### Pb3Te2Se (P-3m1): finding the pressure for a given mean nearest-neighbour distance

We seek the pressure at which Pb3Te2Se (P-3m1) has a mean nearest-neighbour distance of 3.191 Å (tolerance 0.003 Å). The mean nearest-neighbour distance is calculated with PBE, using CP2K. The runs are restricted to 0, 1, 2 and 3 GPa, and no other settings are available.

A first calculation at 3 GPa yields 3.147 Å.

The current result is too low. Given that pressure usually brings the atoms closer together, 2 GPa is the sensible next choice, and it yields 3.167 Å.

A straight line through the two latest results meets the target near 0.8 GPa, so the next run is at 1 GPa: 3.190 Å.

This is within the tolerance of the target, so the search ends here.